### Search among crystals of space group P-3m1 that contain molybdenum by density of states near the Fermi level

Which of 14 crystals of space group P-3m1 that contain molybdenum has a density of states near the Fermi level of 0.91 states/eV per atom, within 0.03 states/eV per atom, is determined by calculating the density of states near the Fermi level for one candidate at a time with PBE in GPAW.

Listed below is the volume per atom of every candidate, as known from earlier calculations.

| candidate | volume per atom (Å³) |
|---|---|
| Ti2MoN3 | 9.75 |
| ZrMoN2 | 11.11 |
| HfMoP2 | 16.16 |
| TaMo3N4 | 10.27 |
| Nb2Mo | 17.16 |
| VMo3N4 | 9.76 |
| Ti2Mo | 16.31 |
| CrMo2 | 14.84 |
| HfMoN2 | 11.03 |
| HfMo2N3 | 10.68 |
| VMoN2 | 9.42 |
| Ta2Mo | 17.38 |
| TiMoSe2 | 16.97 |
| FeMoP2 | 13.29 |

Earlier results for crystals of space group P-3m1 that contain molybdenum show that those with a larger volume per atom mostly have a higher density of states near the Fermi level. For crystals of space group P-3m1 that contain molybdenum, this is used to guide the choice. The first candidate is VMoN2, with a calculated density of states near the Fermi level of 0.49 states/eV per atom. As the last value lies below the target, FeMoP2, with a larger volume per atom of 13.29 Å³, follows. It yields 0.66 states/eV per atom. A larger volume per atom is sought because the last value is too low. The candidate HfMoP2 (16.16 Å³) is taken and gives 0.42 states/eV per atom. The value obtained for HfMoP2 moved in the wrong direction, so the volume per atom alone does not decide the outcome. Further candidates are calculated. With the result too low, Nb2Mo is calculated next, as its volume per atom of 17.16 Å³ is larger. The value obtained is 0.91 states/eV per atom. This is the crystal that was looked for. The search is concluded after four runs.